Among 10 crystals of three elements, one with a maximum zone-centre phonon frequency without LO shift of 880 cm⁻¹, within 30 cm⁻¹, is sought. The maximum zone-centre phonon frequency without LO shift is calculated for one candidate after another with PBE+D3 in Quantum ESPRESSO 7.5.

For each candidate, the volume per atom from earlier calculations is shown in the table.

```
candidate,structure,volume per atom (Å³)
Al4P3N,P-43m,17.4
B4P3N,P-43m,10.1
SrCuSb,half-Heusler,25.2
Al2SbAs,P3m1,26.3
BC2N,Pmm2,5.9
Ca3AsN,Pm-3m,21.0
CaHBr,P4/nmm,19.6
Ca3PN,Pm-3m,20.5
Ge2CO2,I-4m2,12.4
Ca3BiN,Pm-3m,22.9
```

Earlier results for crystals of three elements indicate that a larger volume per atom mostly comes with a lower maximum zone-centre phonon frequency without LO shift, and the candidates are chosen with this in mind.

A maximum zone-centre phonon frequency without LO shift of 157 cm⁻¹ is obtained for the first candidate, SrCuSb. The result falls short of the target, and a candidate with a smaller volume per atom is therefore chosen, namely Ge2CO2 (12.4 Å³). It yields 777 cm⁻¹. The last two results, joined by a straight line, suggest a volume per atom of about 10.3 Å³. Among those left, B4P3N (10.1 Å³) is closest, and it gives 872 cm⁻¹. The target value of 880 cm⁻¹ is reached with this crystal, after three runs in total.